The question is which biaxial strain in the (010) plane brings the volume per atom of Zn2CdHg2S5 (Imm2) to 23.28 Å³, within 0.04 Å³. Calculations with PET-MAD-S 1.6 in UPET 0.3.1 answer it. Runs are possible only at -1.5, -0.75, 0, +0.75 and +1.5 %.

First setting: 0 %. Result: 23.11 Å³.

So far the result is too low. Since stretching a crystal usually gives it more volume, the next setting is +0.75 %. It gave 23.31 Å³.

This meets the target of 23.28 Å³ within the tolerance. The search stops after two runs.

Exactly 23.28 Å³ corresponds to about +0.638 %, by interpolation between runs.